# Screening crystals that contain copper for a target shear modulus

This search targets a shear modulus of 90.24 GPa, within 0.90 GPa, among 11 crystals that contain copper. Each candidate is calculated separately with r2SCAN in the unnamed plane-wave code. Below, each candidate is given with its volume per atom from prior calculations.

| candidate | structure | volume per atom (Å³) |
|---|---|---|
| LiCuS | P-42m | 14.271 |
| CuPdSn2 | P-3m1 | 19.328 |
| AlCu2Ag | P-3m1 | 13.921 |
| AlCuAg | P3m1 | 14.762 |
| Al2CuIr | P4/mmm | 13.169 |
| Al2CuAg | P3m1 | 15.081 |
| NiCuAgSn | F-43m | 14.902 |
| Zr2Ti2CuAg | P4mm | 18.232 |
| ZnCu2GeTe4 | I-42m | 27.200 |
| Ga2CuAgSe4 | I-4 | 23.316 |
| Nb2CuRu | P4/mmm | 15.447 |

Prior data on crystals that contain copper link a larger volume per atom with a lower shear modulus in most cases. This relation directs the search. First, AlCuAg is calculated, yielding 38.27 GPa. To raise the result, the search moves to a smaller volume per atom with Al2CuIr (13.169 Å³), which gives 90.41 GPa. This crystal meets the target of 90.24 GPa within the tolerance, so the search stops here.